This study searches for the biaxial strain in the (0001) plane that brings the strain normal to the plane of La (P6_3/mmc) to −0.114 %, to within 0.020 %, using PBEsol calculations in the unnamed plane-wave code. Runs can be performed at -1, -0.5, +0.5 and +1 %, and at no settings in between.

Starting from −1 %, the first result is 0.237 %. At this point the result is too high. It is known that a crystal that is stretched in a plane usually gets thinner across it. This points the search toward −0.5 %, where the value is 0.118 %. A straight line through the last two runs reaches the target at about +0.47 %. The nearest available setting is +0.5 %, which gives −0.120 %. This is within the tolerance of the target, so the search ends here.